Finding the pressure that gives TiTaSi3Ge (C2) a chosen volume per atom

Calculations in GPAW 26.7.0 with PBEsol are used here. They should find the pressure at which TiTaSi3Ge (C2) reaches a volume per atom of 14.355 Å³, within 0.020 Å³. We may pick from 0, 1.5, 3, 4.5 and 6 GPa. No other setting can be run.

First try: 0 GPa. This gives 14.492 Å³. Our value is too high. Because pressure lowers the volume per atom, the search moves toward 3 GPa. That run gives 14.241 Å³.

By a straight line through the last two points, the target lies at about 1.6 GPa. The run at 1.5 GPa, the nearest setting, gives 14.363 Å³. That is close enough to 14.355 Å³. The search stops after three runs.